Which of 12 crystals that contain boron reaches a density of 3.04 g/cm³, within 0.10 g/cm³? We answer by computing candidates in turn with PET-OMAD-S in UPET 0.3.1.

Each candidate is listed with its known mean atomic mass.

```
candidate  structure  mean atomic mass (u)
Sr2BBrN2        R-3m                    49
AgBS2            R3m                    46
PtB         P6_3/mmc                   103
CaSiBN        P4/nmm                    23
ScB2C2        P4/mbm                    18
AlBN2           P3m1                    16
AlBAsN           R3m                    32
Ga2BAs2P        Imm2                    55
CuBTe2         I-42d                    82
In7BAs8         Pmm2                    88
GaIn4BSb6         Cm                   106
GaB5P6            Cm                    26
```

Earlier results for crystals that contain boron show that a higher mean atomic mass mostly goes with a higher density. This trend guides the choice of candidates. AgBS2 is calculated first. The result is 4.79 g/cm³. This exceeds the target. The next candidate has a lower mean atomic mass. We choose GaB5P6, with 26 u, which yields 3.36 g/cm³. By a linear estimate, the target corresponds to a mean atomic mass of about 22 u. CaSiBN, at 23 u, is the nearest remaining choice. It yields 3.09 g/cm³. This crystal is therefore the one sought, and the search ends.